Goal: find one of 12 crystals that contain gallium with an elastic constant C33 of 337.0 GPa, within 9.0 GPa. Candidates are calculated one by one with SevenNet-0 in SevenNet.

Below is the formation energy for each candidate. These values come from earlier calculations.

```
candidate           formation energy (eV/atom)
Ga2O3 (R-3c)                           -1.8514
Zr6Ga2Pt (P-62m)                       -0.5473
Al3GaIn2P5N (P31m)                     -0.4127
GaAlSb2 (R3m)                          -0.1662
YScGa2O6 (P-3m1)                       -2.7172
Mg2Al3GaO8 (R-3m)                      -2.8015
Zn2Al3GaO8 (R-3m)                      -2.4419
Mn6GaCdC2 (P4/mmm)                     -0.0741
GaCuS2 (P3m1)                          -0.5067
AlGaIn2S6 (P-6m2)                      -0.6160
AlGa3In2P6 (P3m1)                      -0.3675
Zr2GaC (P6_3/mmc)                      -0.7557
```

The choice follows a trend seen in earlier results for crystals that contain gallium. When the formation energy is higher, the elastic constant C33 is mostly lower.

The search begins with AlGaIn2S6, which gives 108.1 GPa. This falls short. The next candidate, Mg2Al3GaO8, has a lower formation energy of -2.8015 eV/atom. Its result is 336.8 GPa. This is the crystal the search looked for.